Target band gap in crystals that contain selenium

The target is a band gap of 1.32 eV, within 0.06 eV. The candidates are 10 crystals that contain selenium. They are calculated one after the other with HSE06 in VASP. All structures come from an earlier relaxation with PBE.

The table lists the mean atomic mass of each candidate, which is already known:

| candidate | structure | mean atomic mass (u) |
|---|---|---|
| Ge2Sn4Te5Se | P3m1 | 111 |
| Cd5HgSe3S3 | Pm | 91 |
| SiSeS | I2_12_12_1 | 46 |
| Cd2HgTe2Se | P3m1 | 127 |
| Hg2TeSe | R3m | 152 |
| CaHgSnSe3 | P-6 | 99 |
| Cs2Ni3Se4 | Fmmm | 84 |
| Rb5CuSe3 | P-62m | 81 |
| Ge5Te3SeS | I4mm | 86 |
| Cd2SeS | R3m | 84 |

For crystals that contain selenium, mean atomic mass and band gap mostly move in opposite directions in earlier results. A higher mean atomic mass thus points to a smaller band gap. This rule is limited to crystals that contain selenium.

1. Hg2TeSe is calculated first and gives 0.00 eV.
2. The value falls short. A lower mean atomic mass should help, so Ge2Sn4Te5Se (111 u) is next. It gives 0.50 eV.
3. The result is below the target, so we pick a crystal with a lower mean atomic mass. This is Ge5Te3SeS, with 86 u. It yields 0.59 eV.
4. Too low. Next comes Rb5CuSe3, whose mean atomic mass is lower at 81 u. Its result is 1.31 eV.

This crystal meets the target. No further candidates are needed.